The target is a mean nearest-neighbour distance of 2.2017 Å for ZrNb3Mo2N6 (P3m1), within 0.0020 Å. The corresponding biaxial strain in the (0001) plane is located by a sequence of PBE calculations in VASP 6.6.1. The set of settings at which runs are possible is limited to -1.2, 0, +1.2 and +2.4 %.

A first calculation at +2.4 % gives 2.2373 Å.
The current value is too high. It is known that stretching a crystal usually moves its atoms apart. The search therefore moves to +1.2 %, which yields 2.2258 Å.
A linear estimate from the last two runs gives about -1.3 %. Since -1.2 % is the nearest available setting, it is used next, yielding 2.2030 Å.
The target, 2.2017 Å, is thus reached within the tolerance after three runs.